Our goal was a band gap of 4.6 eV, within 0.1 eV, for Si3Ge3N8 (Pm). The question was which share of Si replaced by Sn gave this, and we found out by calculation with HSE06@PBE in GPAW. All structures had been relaxed with PBE before we ran the calculations described here. We could only run calculations at 0, 33.3, 66.7 and 100 %, so we limited the search to these settings.

The first run, at 100 %, gave 1.7 eV. We had started at one end of the range, and the result there was already too low. Because no setting lay further out on that side, the search could only continue in the other direction. The next run used 33.3 % and returned 3.4 eV.

That step was in the right direction but too short, so we continued to 0 %. It gave 4.6 eV. This was within the tolerance, so the search stopped here.